**Tuning the basal-plane product of resistivity and mean free path of WSi2 (I4/mmm) by pressure**

This section records a search for the pressure at which the basal-plane product of resistivity and mean free path of WSi2 (I4/mmm) equals 50.4 ×10⁻¹⁶ Ω m² to within 0.2 ×10⁻¹⁶ Ω m². All runs used PBEsol in VASP. Calculations are possible at 0, 4, 8, 12 and 16 GPa only, and at no other setting.

A first calculation at 0 GPa gives 52.7 ×10⁻¹⁶ Ω m². At the extreme setting used first, the result was too high. I therefore turned to the remaining side and ran 4 GPa, which gives 51.5 ×10⁻¹⁶ Ω m². Drawing a straight line through the last two points puts the target at about 7.7 GPa. At 8 GPa, the closest available setting, the result is 50.5 ×10⁻¹⁶ Ω m². The result meets the target of 50.4 ×10⁻¹⁶ Ω m² within the tolerance, so the search ends after three runs.